# Setting the Fermi velocity of LaTe (rock salt) with the biaxial strain in the (110) plane: a worked example

We want the Fermi velocity of LaTe (rock salt) to equal 6.705 ×10⁵ m/s, within 0.010 ×10⁵ m/s. The setting we vary is the biaxial strain in the (110) plane. Each run is an r2SCAN calculation in VASP 6.6.1. Keep in mind that only a few settings are available. They are -1.5, -0.75, 0, +0.75 and +1.5 %.

Our starting point is 0 %. There the calculation gives 6.595 ×10⁵ m/s.

We are too low. A single run cannot show the right direction. The second run, at -0.75 %, gives 6.645 ×10⁵ m/s.

A linear estimate from the last two runs points to about -1.65 %. We cannot use that exact value. The closest setting is -1.5 %, and it gives 6.711 ×10⁵ m/s.

That is what we wanted. The target of 6.705 ×10⁵ m/s is reached within the tolerance, and the search ends after three runs.